The question is which biaxial strain in the (010) plane brings the volume per atom of LaTi3Si4 (Pm) to 17.378 Å³, within 0.050 Å³. It is answered with r2SCAN in VASP. The data set covers -3.6, -2.4, -1.2 and 0 % and no other settings.

At -1.2 %, the first run gives 17.529 Å³. The current value is too high. The next setting is -2.4 %, because stretching a crystal usually gives it more volume. The result is 17.262 Å³. The search ends without a match. The target, 17.378 Å³, falls between the results for -2.4 % and -1.2 %. These are neighbouring settings, but neither is close enough. -2.4 % comes closest, at 17.262 Å³. Linear interpolation puts the target near -1.9 %.